Determination of the share of As replaced by P that yields a target lattice parameter b in AlGa3SbAs3 (Pmm2)

For AlGa3SbAs3 (Pmm2), the share of As replaced by P is sought at which the lattice parameter b comes to 8.0144 Å, with a tolerance of 0.0100 Å. The runs are PBEsol calculations performed in the unnamed plane-wave code. The set of settings at which runs are possible is limited to 0, 33.3, 66.7 and 100 %.

At 33.3 %, the first calculation yields 8.1018 Å.

The first result lies above the target, but the direction in which to proceed cannot be inferred from one run. At 0 %, the value is 8.1832 Å.

A linear estimate from the last two runs gives about 69 %. Since 66.7 % is the nearest available setting, it is used next, yielding 8.0177 Å.

The target, 8.0144 Å, is thus reached within the tolerance after three runs.